# Finding a crystal with a set volume per atom among crystals that contain phosphorus

I search 17 crystals that contain phosphorus for a volume per atom of 15.06 Å³ ± 0.80 Å³, calculating one candidate after another with PBEsol in VASP. The table shows the mean atomic mass, which is known for all candidates.

| candidate | structure | mean atomic mass (u) |
|---|---|---|
| KPH2SeO3 | Cm | 24.88 |
| P3N5 | Imm2 | 20.37 |
| AlGaIn4P6 | P3m1 | 61.82 |
| MnFeP2 | Pmn2_1 | 43.18 |
| GaInAsP | I2_12_12_1 | 72.61 |
| In3SbAsP | P3m1 | 95.35 |
| Al4SbAsP2 | I-4 | 45.82 |
| In3TlP4 | P3m1 | 84.09 |
| AlGa4P3N2 | R3m | 42.68 |
| MgZnPF | P-6m2 | 34.91 |
| AlPN2 | P-4m2 | 21.49 |
| K5AuP2 | P6_3/mmc | 56.80 |
| Al2SbP | Pmm2 | 51.67 |
| Al2AsP | P-4m2 | 39.96 |
| Ga2InBiP2 | P3m1 | 87.53 |
| BaSrPCl | P4/mmm | 72.84 |
| Ta3NbP4 | C2 | 94.96 |

Within crystals that contain phosphorus, earlier results link a higher mean atomic mass to a larger volume per atom in most cases. I let this steer the search. First, BaSrPCl: 30.57 Å³. Above the target, so the next candidate should have a lower mean atomic mass. P3N5, at 20.37 u, gives 9.32 Å³. A linear estimate places the target at about 34.54 u in mean atomic mass. Among the remaining crystals, MgZnPF (34.91 u) is nearest. Its result is 17.07 Å³. The linear estimate from the last two runs is a mean atomic mass near 31.14 u. The closest remaining candidate is KPH2SeO3, at 24.88 u. It gives 14.74 Å³. It matches the target of 15.06 Å³, and I stop after four runs.